We want the share of Ga replaced by Al at which GaAs (zinc blende) has a transverse speed of sound of 3.002 km/s, within 0.020 km/s. The calculations for this are done with PET-OMAD-S in UPET. The available settings are 0, 25, 50, 75 and 100 %, and runs can only be done at these values.

Our first run is at 100 %. It gives 3.152 km/s. Here is what we know so far: the first run used the end of the range, and its value is too high. The remaining settings all lie on one side of it. Trying 75 % next, we get 3.000 km/s. That is close enough to the target of 3.002 km/s, so the search stops here after two runs. An interpolation between the runs puts the exact value of 3.002 km/s at about 75.3 %.